This section describes a search for the biaxial strain in the (110) plane that brings the band gap of GaAs (zinc blende) to 1.25 eV, with a tolerance of 0.03 eV. All runs use HSE06@PBE in GPAW. These calculations were performed on structures that had already been relaxed at the PBEsol level. No setting other than -1, 0, +1 and +2 % can be used in a run.

The search is started at +1 %, where 1.05 eV is found. The value obtained so far lies below the target. To determine the direction in which to proceed, a run at 0 % is added, and 1.26 eV is obtained.

This is within the tolerance around the target of 1.25 eV, and the search is ended after two runs. If the results are interpolated, a value of exactly 1.25 eV corresponds to a setting of about +0.05 %.